A search of crystals that contain indium for a specified transverse speed of sound

The aim is to find which of 12 crystals that contain indium has a transverse speed of sound of 2.19 km/s within 0.09 km/s. Calculations with PET-OMAD-S in UPET treat the candidates one after the other.

Earlier calculations provide the volume per atom of each candidate, listed in the following table.

| candidate | structure | volume per atom (Å³) |
|---|---|---|
| Al2GaIn3As6 | P3m1 | 25.506 |
| AlGa2In2Sb5 | C222_1 | 30.986 |
| YAlInN3 | P-3m1 | 11.691 |
| Sc3InB | Pm-3m | 19.924 |
| Al3Ga2InSb6 | P1 | 29.723 |
| Al2GaIn2Sb5 | Cm | 31.046 |
| Ga2In2Sb3As | R3m | 30.046 |
| InTlTeS4 | I-4 | 26.023 |
| InB3N4 | P-43m | 7.994 |
| InAu2Sn | P-6m2 | 22.059 |
| AlGa4In3N8 | Pm | 12.756 |
| Sc3In | Cu3Au type | 22.131 |

The choice of candidates follows a trend seen in earlier results for crystals that contain indium. In these, a larger volume per atom usually comes with a lower transverse speed of sound. Sc3InB comes first, with a calculated transverse speed of sound of 3.29 km/s. To bring the value down, we move to Al3Ga2InSb6, which has a larger volume per atom (29.723 Å³). Its result is 2.24 km/s. This crystal fulfils the criterion, which concludes the search.